### Finding the thickness of a film with (110) faces at which AlAs (zinc blende) has the desired band gap

This search concerns AlAs (zinc blende): which thickness of a film with (110) faces brings its band gap to 1.46 eV, within 0.05 eV? Each run is a calculation with r2SCAN+rVV10 in VASP. The structures used were those relaxed previously with PBE, a separate method. The runs are restricted to the settings 4.1, 8.1, 12.2 and 16.2 Å. Intermediate values cannot be computed.

The first run, at 12.2 Å, gives 1.33 eV. The result falls short of the target. To find which way to go, a further run is made at 4.1 Å, which gives 2.24 eV. With the target between the values at 4.1 Å and 12.2 Å, the next setting is 8.1 Å. It yields 1.46 eV. Since this is within the tolerance, the search is closed, having taken three runs in total.

All runs described above are listed below in the order in which they were made.

```
thickness (Å)  band gap (eV)
12.2                    1.33
4.1                     2.24
8.1                     1.46
```